# Biaxial strain in the (0001) plane and the mean nearest-neighbour distance of ScInN2 (R-3m)

This search looked for the biaxial strain in the (0001) plane that brought the mean nearest-neighbour distance of ScInN2 (R-3m) to 2.2649 Å, within 0.0020 Å, using PET-OMat-S calculations in UPET. The settings open to the runs were limited to -2.4, -1.6, -0.8 and 0 %.

The search began at 0 %, which gave 2.2880 Å. The value so far was too high. Since stretching a crystal usually moves its atoms apart, the next run used −1.6 %, which gave 2.2701 Å.

From the last two runs, a linear estimate placed the target near −2.06 %. The closest setting that could be used was −2.4 %, where the value was 2.2611 Å. Since −2.4 % and −1.6 % are neighbouring settings and their results enclosed 2.2649 Å, no further runs were possible. Neither was within the tolerance. The closest value, 2.2611 Å, came from −2.4 %, and a straight line between the two results reached the target at about −2.06 %.

All runs described above are listed below in the order in which they were carried out.

| strain (%) | mean nearest-neighbour distance (Å) |
|---|---|
| 0 | 2.2880 |
| −1.6 | 2.2701 |
| −2.4 | 2.2611 |